Using Quantum ESPRESSO with PBE, the search determines the share of Ga replaced by Al at which the maximum zone-centre vibration frequency of GaAs (zinc blende) equals 253.8 cm⁻¹, within a tolerance of 6.0 cm⁻¹. The available settings are 0, 25, 50, 75 and 100 %, and runs at any other setting are not possible.

The search begins at 100 %, where the calculation gives 376.6 cm⁻¹.

With the starting setting at the edge of what is available and its result above the target, the search can only proceed in one direction. It moves to 50 %, where the calculation returns 358.3 cm⁻¹.

The last step moved the value in the right direction but not far enough, so the next run goes further, to 25 %, and gives 343.3 cm⁻¹.

Since the last change helped but fell short, the setting is pushed further to 0 %. The result there is 252.3 cm⁻¹.

The value is close enough to the target, and the workflow ends the search at this point.